Finding a crystal with a wanted elastic constant C11 among crystals that contain zinc

The task is to pick from 14 crystals that contain zinc the one whose elastic constant C11 is 97.6 GPa, to within 2.0 GPa. Each candidate in turn is calculated with PET-OMAD-S, using UPET 0.3.1. Earlier calculations give the volume per atom of each candidate:

| candidate | structure | volume per atom (Å³) |
|---|---|---|
| SrZn2Cu3 | P6/mmm | 16.3 |
| ZnSn2Se3 | P-3m1 | 23.4 |
| SrZnSbF | P4/nmm | 21.1 |
| ZnCu2GeS4 | I-42m | 18.2 |
| MgZn2TeSe2 | P3m1 | 25.6 |
| Zn3CdS4 | P3m1 | 20.5 |
| ZnSn2S3 | P-3m1 | 20.7 |
| ZnCuAgSiS4 | I-4 | 18.8 |
| MgZnTe2 | P-4m2 | 30.6 |
| ZnPb2Te3 | P-3m1 | 29.5 |
| Zn3HgTe2S2 | P3m1 | 24.8 |
| ZnBeS2 | P3m1 | 16.7 |
| ZnCd3Te4 | P-4m2 | 32.6 |
| ZnHgS2 | R3m | 22.1 |

For crystals that contain zinc, earlier results show that a larger volume per atom mostly goes with a lower elastic constant C11. This guides the choice. We start with ZnBeS2, which gives 143.7 GPa. The result exceeds the target, so a larger volume per atom is needed. MgZn2TeSe2 has 25.6 Å³ and gives 82.6 GPa. The last two results, joined by a straight line, point to a volume per atom of about 23.4 Å³. Nearest among the remaining crystals is ZnSn2Se3, with 23.4 Å³. Its result is 74.4 GPa. The result for ZnSn2Se3 went the wrong way. The volume per atom does not fully control the result. The search continues. Since the value is too low, the next candidate has a smaller volume per atom. That is ZnCu2GeS4, with 18.2 Å³. Its result is 107.9 GPa. Assuming a straight line through the last two results, the target lies at a volume per atom of about 19.8 Å³. We pick Zn3CdS4, whose volume per atom of 20.5 Å³ is closest, and get 105.4 GPa. That is too high. So we take a crystal with a larger volume per atom: ZnHgS2, at 22.1 Å³. It gives 96.2 GPa. The search succeeds with ZnHgS2, at 96.2 GPa, after six runs.